**Biaxial strain in the (0001) plane as a route to a target birefringence in Mg2ZnO3 (P-3m1)**

Calculations with PBEsol in VASP 6.6.1 are used to find at which biaxial strain in the (0001) plane the birefringence of Mg2ZnO3 (P-3m1) comes to -0.0136, within 0.0010. Runs could be performed at -2.4, -1.6, -0.8 and 0 % and at no other settings.

Starting at 0 %, the value obtained is -0.0208. With the first run placed at the extreme end of the range and its result too low, the search could only move in one direction. -1.6 % was therefore tried next, giving -0.0052.

The last two runs, joined by a straight line, point to about -0.74 %. The closest available setting, -0.8 %, gives -0.0130. The result falls within the tolerance, which concluded the search.